Finding the pressure at which Y (hcp) reached a chosen lattice parameter c

Using PBE in CP2K 2026.2, we searched for the pressure at which the lattice parameter c of Y (hcp) came to 5.58 Å, within 0.01 Å. The only settings at which runs could be carried out were 0, 1.5, 3, 4.5 and 6 GPa.

A first run was made at 0 GPa. It gave 5.69 Å.

At this point the value was too high. From physics, pressure usually shortens the lattice parameters. Following this, 1.5 GPa was run next and gave 5.63 Å.

From a straight line through the two most recent runs, the target lay at about 2.7 GPa. The next run was made at 3 GPa, the nearest available setting, and gave 5.58 Å.

This met the target of 5.58 Å within the tolerance, so the search was complete.